Finding the share of Lu replaced by Zr that gives LuB2 (P6/mmm) a target volume per atom

At what share of Lu replaced by Zr does LuB2 (P6/mmm) reach a volume per atom of 10.73 Å³, to within 0.10 Å³? To find out, we run PET-OMAD-S calculations in UPET at several settings. The set of settings that can be run is fixed to 0, 33.3, 66.7 and 100 %.

At 0 %, the first calculation comes out at 10.92 Å³. With the first run at the end of the range already too high, every remaining candidate lies on one side. The workflow picks 66.7 % and obtains 10.23 Å³.

Drawing a straight line through the last two points puts the target near 18 %. We run at 33.3 %, the closest setting we can use, and get 10.44 Å³. The closest result is 10.92 Å³, from 0 %, but it is still outside the tolerance. The target 10.73 Å³ lies between the results for the neighbouring settings 0 % and 33.3 %, and a linear estimate places it at about 13 %.